We sought the pressure at which the density of MgZnSnO4 (Imma) reaches 5.748 g/cm³, within 0.010 g/cm³, using rigid-ion Morse calculations in LAMMPS. Runs are available at 0, 1.5, 3 and 6 GPa and at no other settings.

The initial setting of 0 GPa results in 5.640 g/cm³. The value obtained so far is too low. Since pressure raises the density, the next run was made at 1.5 GPa, which gives 5.697 g/cm³.

A straight line through the last two runs reaches the target at about 2.8 GPa. The nearest available setting is 3 GPa, which gives 5.752 g/cm³. As this falls within the tolerance, the search stops, having taken three runs in total.